The task is to find, among 12 crystals of space group R3m, one whose density is 12.434 g/cm³, within 0.200 g/cm³. I calculate candidates one by one with PET-MAD-S 1.6 in UPET. I start from the known mean atomic mass of the candidates, listed here.

```
candidate    mean atomic mass (u)
GaBAsN                       42.4
AlCuAg                       66.1
ZrTaSiC                      78.1
HfZnP2                       76.5
Ag3Au3Sn2                   144.0
Mo4Ge3Sn                     90.0
Li4MgHg2Ge                   65.7
ZnAlSbSe                     73.3
Al4Sb3As                     68.5
Tl4TeSeC2                   131.0
BaHfBiP                     138.9
Al3B2Sb3As2                  61.8
```

For crystals of space group R3m, earlier results show the mean atomic mass and the density mostly rising together. I use this to pick the next candidate.

I start with Al3B2Sb3As2, which gives 4.555 g/cm³.

The result falls short, so a crystal with a higher mean atomic mass comes next. For Ag3Au3Sn2 (144.0 u) I get 12.342 g/cm³.

That is within the tolerance, so this is the crystal the search was for.